**Selecting from crystals of space group R3 by transverse speed of sound**

Among 11 crystals of space group R3, one with a transverse speed of sound of 1.64 km/s, within 0.06 km/s, is sought. Candidates are calculated one at a time with MACE-MPA-0 in MACE 0.3.16.

The table lists the mean nearest-neighbour distance for each candidate, taken from earlier calculations.

```
candidate	mean nearest-neighbour distance (Å)
MgBe4Au3	2.434
LiCuIr2O6	1.919
LiAuIr2O6	2.009
TiZn2GeO6	1.923
ScTi2BiO6	2.057
RbNiP3O9	1.664
Al2GeSnO6	1.956
BaCdSn2O6	2.164
LiAgIr2O6	2.005
MnCo3Ge3Pb	2.431
Li2TaNbS6	2.368
```

Earlier results for crystals of space group R3 link mean nearest-neighbour distance and transverse speed of sound: where the mean nearest-neighbour distance is larger, the transverse speed of sound is mostly lower. This rule guides the search.

1. First up is LiAuIr2O6, with a result of 2.10 km/s.
2. Too high, so the search moves to a larger mean nearest-neighbour distance. BaCdSn2O6, at 2.164 Å, gives 2.39 km/s.
3. BaCdSn2O6 goes the wrong way, which shows that mean nearest-neighbour distance is not all that matters. The search continues from here. Since the value is too high, MnCo3Ge3Pb follows, with its larger mean nearest-neighbour distance of 2.431 Å. The result is 1.98 km/s.
4. That is too high, so a crystal with a larger mean nearest-neighbour distance comes next: MgBe4Au3, with 2.434 Å. It gives 1.63 km/s.

It is therefore the crystal that was sought, and no further candidates need checking.